A target band gap among crystals that contain germanium

Among 12 crystals that contain germanium, we look for one with a band gap of 2.40 eV ± 0.20 eV. Candidates are calculated one by one with PBEsol+D3(BJ) in GPAW 26.7.0. The crystal structures were relaxed beforehand with PBEsol.

Each candidate's mean atomic mass, known in advance, is given below.

```
candidate	mean atomic mass (u)
In2Ge2O7 (Fd-3m)	44.3
Si3GeC2 (I-4m2)	30.2
SiGe4SnN8 (R3m)	39.2
LiGeBO4 (I-4)	22.1
Li2GeO3 (Cmc2_1)	22.4
GaCu6Ge (Pmm2)	65.5
GeSnSe2S2 (C2)	68.9
Si2GeN4 (Imma)	26.4
SiGeN2O (Cc)	28.9
GeS2 (I-42d)	45.6
Si5Ge3Sn4 (Cm)	69.4
ZnGeO3 (R-3)	37.2
```

Since earlier results for crystals that contain germanium mostly pair a higher mean atomic mass with a smaller band gap, the search is guided by the mean atomic mass.

The search starts with LiGeBO4, which gives 4.68 eV. Since the value is too high, the next candidate has a higher mean atomic mass: GeS2, with 45.6 u. Result: 2.38 eV. The search is over: this is the crystal sought. Total: two runs.